The question is which biaxial strain in the (001) plane brings the band gap of BaTi2O5 (C2/m) to 1.789 eV, within 0.010 eV. Calculations with PBE in VASP answer it. Runs are possible only at -3, -1.5, 0, +1.5 and +3 %.

The first run, at 0 %, gives 1.872 eV. The value is too high, and one run gives no direction. So the next run is at -1.5 %. It gives 1.921 eV. The linear estimate from the last two runs is about +2.5 %. The closest setting on offer is +3 %. The result is 1.706 eV. Fitting a straight line to the last two points puts the target at about +1.3 %. The run at +1.5 %, the nearest option, gives 1.795 eV. This matches the target within the tolerance. The search ends here.